The strain along [11-20] under uniaxial stress at which Cs2LiLuCl6 (R-3m) attains an effective electron mass of 1.154 mₑ, within 0.004 mₑ, is sought through calculations with LDA in VASP 6.6.1. Values exist only at -1.2, 0, +1.2 and +2.4 %, with no intermediate settings.

Initially, at 0 %, the value is 1.126 mₑ.

This is too low, and the direction is not yet known, so a second run is made at -1.2 %, giving 1.098 mₑ.

A straight line through the last two runs reaches the target at about +1.2 %, and the nearest available setting, +1.2 %, gives 1.155 mₑ.

The target of 1.154 mₑ is thus met within the tolerance.